**Finding the biaxial strain in its plane that gives ZrHfS4 (single layer) the wanted minimum direct gap**

Which biaxial strain in its plane gives ZrHfS4 (single layer) a minimum direct gap of 1.74 eV, within 0.03 eV? Calculations with r2SCAN in VASP settle this. We pick the answer from -3, -1.5, 0, +1.5 and +3 %, because those are the only settings we can run.

We begin with 0 %, which gives 1.58 eV. Since the value is too low and one point gives no direction, we add a run at −3 %, which yields 1.19 eV. A straight line through the last two points meets the target at roughly +1.2 %. At +1.5 %, the nearest setting, we get 1.74 eV. This meets the target of 1.74 eV within the tolerance, which ends the search after three runs.

The following table collects the runs described above in the order in which they were carried out.

| strain (%) | minimum direct gap (eV) |
|---|---|
| 0 | 1.58 |
| −3 | 1.19 |
| 1.5 | 1.74 |